Dependence of the longitudinal speed of sound of HgS (zinc blende) on share of S replaced by Se

For HgS (zinc blende), we seek the share of S replaced by Se at which the longitudinal speed of sound comes to 3.019 km/s within 0.020 km/s, using PBEsol calculations in VASP. Calculations are available only at 0, 25, 50, 75 and 100 %, so the answer must be chosen from these settings.

A first calculation at 0 % yields 3.280 km/s. A value above the target at the extreme first setting leaves only the settings on one side. Of these, 25 % comes next and yields 3.175 km/s.

Still short of the target, the search continues in the same direction at 50 %, which yields 3.093 km/s. A straight line through the last two runs reaches the target near 73 %. The nearest available setting, 75 %, gives 3.028 km/s. This meets the target of 3.019 km/s within the tolerance, and no further runs are needed.